**KLiH2S2 (P-4m2): finding the pressure that gives a target lattice parameter a**

This study searches for the pressure that brings the lattice parameter a of KLiH2S2 (P-4m2) to 4.9965 Å, to within 0.0300 Å, using PBEsol calculations in ABINIT. Only the settings 0, 4, 8 and 12 GPa were available for the runs.

At 0 GPa, the first calculation gives a value of 5.5301 Å. At this point the result is too high. It is known that pressure usually shortens the lattice parameters. This points the search toward 4 GPa, where the value is 5.2232 Å. From the last two runs, a linear estimate puts the target at about 7.0 GPa. The closest setting available is 8 GPa, and there the result is 5.0490 Å. The last step went in the right direction but not far enough, so the next run is at 12 GPa, further on. It gives 4.9232 Å. Both neighbouring settings, 8 GPa and 12 GPa, miss the tolerance, although the target of 4.9965 Å lies between their results. The search therefore reports 8 GPa as the closest, with 5.0490 Å. Interpolating linearly between the two results gives an estimate of about 9.7 GPa.